## Screening crystals that contain copper by bulk modulus

Target: a bulk modulus of 114 GPa, within 3 GPa. Candidates: 14 crystals that contain copper. Each is calculated in turn with PET-OMat-S, using UPET. Each candidate's volume per atom, as found in earlier calculations, is given in the table.

```json
[
  {"candidate": "VCu3 (P4/mmm)", "volume per atom (Å³)": 12.198},
  {"candidate": "Zr2CuAgSi4 (P-4m2)", "volume per atom (Å³)": 16.332},
  {"candidate": "Co3Cu (P-6m2)", "volume per atom (Å³)": 11.073},
  {"candidate": "Mn3Cu3Sn2 (P4mm)", "volume per atom (Å³)": 14.592},
  {"candidate": "TiNi2Cu (R3m)", "volume per atom (Å³)": 12.346},
  {"candidate": "Co3Ni2Cu3 (P-6m2)", "volume per atom (Å³)": 12.168},
  {"candidate": "Ni3Cu3Ir2 (P2/m)", "volume per atom (Å³)": 12.364},
  {"candidate": "Cu2Ag (cubic Laves)", "volume per atom (Å³)": 13.962},
  {"candidate": "AlNiCu2 (P2/m)", "volume per atom (Å³)": 12.032},
  {"candidate": "Ti2AlCu (I4/mmm)", "volume per atom (Å³)": 15.205},
  {"candidate": "Cu5SeS4 (R3m)", "volume per atom (Å³)": 18.198},
  {"candidate": "CoCu (Cm)", "volume per atom (Å³)": 11.354},
  {"candidate": "Mn2Al6Cu3Re (C2/m)", "volume per atom (Å³)": 13.558},
  {"candidate": "CoCu (Imma)", "volume per atom (Å³)": 11.338}
]
```

The choice uses a trend from earlier results for crystals that contain copper: where the volume per atom is larger, the bulk modulus is mostly lower.

First candidate: VCu3, with 153 GPa. The result is above the target. A larger volume per atom is needed, so Mn3Cu3Sn2 (14.592 Å³) comes next and gives 100 GPa. By a straight line through the last two points, the target lies near a volume per atom of 13.960 Å³. Cu2Ag, with 13.962 Å³, comes closest and gives 114 GPa. The search is over: this is the crystal sought. Total: three runs.